## Search over biaxial strain in the (11-20) plane for a target density of AlBN2 (R3m)

The aim was to find the biaxial strain in the (11-20) plane at which the density of AlBN2 (R3m) reached 3.42 g/cm³, within 0.01 g/cm³. This was determined by calculations with PET-OMAD-S in UPET. The calculations were restricted to -3, -2, -1 and 0 %, and no other settings were available.

The first run, at 0 %, gave 3.33 g/cm³. The current value was too low, and because stretching a crystal usually lowers its density, the search turned to the side this implied. At -1 % the result was 3.37 g/cm³. A straight line through the last two results reached the target at about -2.2 %. The nearest available setting was -2 %, which gave 3.42 g/cm³. The value was within the tolerance, so the search concluded after three runs.